### Adjusting biaxial strain in the (0001) plane to set the mean nearest-neighbour distance of PtMoTe4 (P-6m2)

Objective: find the biaxial strain in the (0001) plane at which the mean nearest-neighbour distance of PtMoTe4 (P-6m2) reaches 2.738 Å within 0.001 Å. Each run is a rev-vdW-DF2 calculation in VASP. Runs are available only at the following settings: -2, -1, 0, +1 and +2 %.

First run: setting 0 %, result 2.734 Å. Because stretching a crystal usually moves its atoms apart, and the value obtained so far is too low, the search moves to +2 %. This run gives 2.742 Å.

A straight line through the last two runs reaches the target at about +1.0 %. The nearest available setting is +1 %, which gives 2.738 Å. This value lies within the tolerance around the target of 2.738 Å, so the search stops here.